The mean nearest-neighbour distance of WSi2 (I4/mmm) is to be brought to 2.578 Å (tolerance 0.002 Å) by varying the pressure. Each run uses r2SCAN in VASP. Settings that can be run are limited to 0, 5, 10 and 15 GPa.

At 0 GPa the first run gives 2.591 Å. Current value: too high. Since pressure usually brings the atoms closer together, the next setting is 5 GPa. Result: 2.579 Å. The target was 2.578 Å, and this result is within tolerance. Done.